The task: find the biaxial strain in the (0001) plane at which AlAgS2 (P3m1) has a birefringence of 0.2223, to within 0.0060. Each run is an r2SCAN calculation in the unnamed code. Keep in mind that runs can be done at -3, -1.5, 0, +1.5 and +3 % and nowhere in between.

A first run at 0 % gives 0.1933.

This is below the target, but one point does not give a direction. A second run at −3 % gives 0.2489.

From the last two runs, a linear estimate puts the target at about −1.6 %. At −1.5 %, the nearest available setting, the result is 0.2212.

This is within the tolerance, so the search stops here.